The task: find, among 13 crystals of space group P-3m1, one with an elastic constant C33 of 87.90 GPa, to within 20.00 GPa. Each candidate is calculated separately with MACE-MPA-0 in MACE 0.3.16.

The table lists the mean nearest-neighbour distance for each candidate. These values come from earlier calculations.

| candidate | mean nearest-neighbour distance (Å) |
|---|---|
| Hg2PbS3 | 2.83 |
| Mg2CdSb2 | 2.94 |
| AlInCu2O4 | 1.92 |
| ZrTa2Si3 | 2.58 |
| HfAu2PbO4 | 2.10 |
| CdPb2Te3 | 3.18 |
| GaIn2Sb3 | 2.97 |
| CsRbCl2 | 3.39 |
| Zr3CN2 | 2.31 |
| Mg3AsP | 2.65 |
| Rb3I2Br | 3.62 |
| HfMo2CN2 | 2.17 |
| SrCd2Bi2 | 3.09 |

In crystals of space group P-3m1, mean nearest-neighbour distance and elastic constant C33 mostly move in opposite directions: a larger mean nearest-neighbour distance goes with a lower elastic constant C33. Earlier results show this, and we use it here.

First candidate: GaIn2Sb3. Result: 59.63 GPa. Since the result is too low, we choose a crystal with a smaller mean nearest-neighbour distance. This is Hg2PbS3, at 2.83 Å. Its result is 90.45 GPa. This is the crystal we wanted. It took two runs.